The question addressed here is what pressure gives AlB3N4 (Pmm2) a mean nearest-neighbour distance of 1.4942 Å, to within 0.0005 Å. Each step is a calculation with PET-OMAD-S+D3(BJ), carried out in UPET 0.3.1. The available settings are limited to 0, 2, 4 and 8 GPa.

The search begins at 4 GPa, which yields 1.4915 Å.

The value so far is too low. Since pressure usually brings the atoms closer together, the next run used 0 GPa, which gave 1.4970 Å.

The last two runs, joined by a straight line, point to about 2.0 GPa. Taking the nearest available setting, 2 GPa, gives 1.4941 Å.

This is within the tolerance of the target, so the search ends here.